# Adjustment of thickness of a hydrogen-capped film with (110) faces to set the minimum direct gap of Si (diamond)

Sought: the thickness of a hydrogen-capped film with (110) faces that gives Si (diamond) a minimum direct gap of 1.1 eV ± 0.1 eV. Method: PBEsol. Program: VASP. Calculations are available only at 5.8, 7.7, 9.6 and 11.5 Å.

Run 1: 11.5 Å, result 0.8 eV. The value from the first run, taken at the outermost setting, was too low. This left one side of the range open, and 9.6 Å was tried next, with the result 0.9 eV.

The target has not yet been reached in this direction. At 7.7 Å, further on, the value is 1.1 eV. This is within the tolerance of the target, and the search ends.